Among 13 crystals that contain palladium, we looked for a density of 6.543 g/cm³ to within 0.200 g/cm³, calculating one candidate at a time with r2SCAN in VASP. The table below gives the known mean atomic mass of each candidate.

<table>
<tr><th>candidate</th><th>structure</th><th>mean atomic mass (u)</th></tr>
<tr><td>Ni6PdPt</td><td>Pmm2</td><td>81.71</td></tr>
<tr><td>Pd3PtSi8</td><td>Pm-3m</td><td>61.59</td></tr>
<tr><td>PdSiGe</td><td>P4/nmm</td><td>69.05</td></tr>
<tr><td>Co3PdPt2O6</td><td>C2/m</td><td>64.11</td></tr>
<tr><td>Fe2CoNi4Pd</td><td>P4/mmm</td><td>63.98</td></tr>
<tr><td>NiPdIrSi6</td><td>Imm2</td><td>58.43</td></tr>
<tr><td>GaPd</td><td>CsCl type</td><td>88.07</td></tr>
<tr><td>HgPd2Sb</td><td>Heusler</td><td>133.80</td></tr>
<tr><td>Ga3Pd7</td><td>C2/m</td><td>95.41</td></tr>
<tr><td>PdSi</td><td>Pmmn</td><td>67.25</td></tr>
<tr><td>Pd2SiGe</td><td>Pmc2_1</td><td>78.39</td></tr>
<tr><td>PdSi</td><td>Pnma</td><td>67.25</td></tr>
<tr><td>Zn2PdPtO4</td><td>R-3m</td><td>62.03</td></tr>
</table>

Earlier results for crystals that contain palladium showed that those with a higher mean atomic mass mostly have a higher density. This guided the choice of candidates.

First calculated was PdSi (Pmmn), with a density of 7.849 g/cm³. Too high. The next candidate, NiPdIrSi6, had a lower mean atomic mass of 58.43 u and came out at 6.636 g/cm³. So this was the crystal in question, found after two runs.